Out of 11 crystals that contain gallium, the aim was to find one with a band gap of 3.497 eV, allowing 0.100 eV. Candidates were calculated one after another with TPSS in VASP. We took the crystal structures as previously relaxed with PBEsol. The table below listed the candidates with their mean atomic mass, which was known before the search began.

```
candidate    structure  mean atomic mass (u)
Y2ScGaN4           R3m                  43.6
GaB3P4           P-43m                  28.3
AlGaBi2          P-4m2                 128.7
GaHO2           Pmn2_1                  25.7
Ga2CuAgSe4         I-4                  78.3
Al2GaSbAs2        Imm2                  65.9
Al4GaIn5P10         Pm                  53.1
Sc6GaBiC2       P4/mmm                  57.2
Ga3SbN2           P3m1                  59.8
Sc2AlGaO6        P-6m2                  28.3
ZnGa2O4         spinel                  38.4
```

Earlier data on crystals that contain gallium showed a higher mean atomic mass mostly paired with a smaller band gap. The next candidate was chosen with this in mind. The search started with Al2GaSbAs2. Its band gap was 1.104 eV. The last value fell short of the target, so GaHO2, with its lower mean atomic mass of 25.7 u, was calculated next, giving 3.561 eV. With the value inside the tolerance around the target of 3.497 eV, this crystal was the answer, found after two runs.